We determine the biaxial strain in the (100) plane at which the mean nearest-neighbour distance of LuNbSi2O8 (I-4m2) reaches 1.7399 Å to within 0.0009 Å, using PBE calculations performed with CP2K 2026.2. Runs could be performed exclusively at 0, +1.2, +2.4 and +3.6 %, and no intermediate settings were considered.

A first calculation is made at 0 %, giving 1.7274 Å.
The value obtained so far is too low. Since stretching a crystal usually moves its atoms apart, the next run used +2.4 %, which gave 1.7375 Å.
Moving further in the same direction, a run at +3.6 % is performed, giving 1.7419 Å.
With the target of 1.7399 Å falling between the results for +2.4 % and +3.6 %, and no further setting available between them, the search ends without a result inside the tolerance. The nearest value, 1.7419 Å, is obtained for +3.6 %. By linear interpolation, the target would correspond to approximately +3.1 %.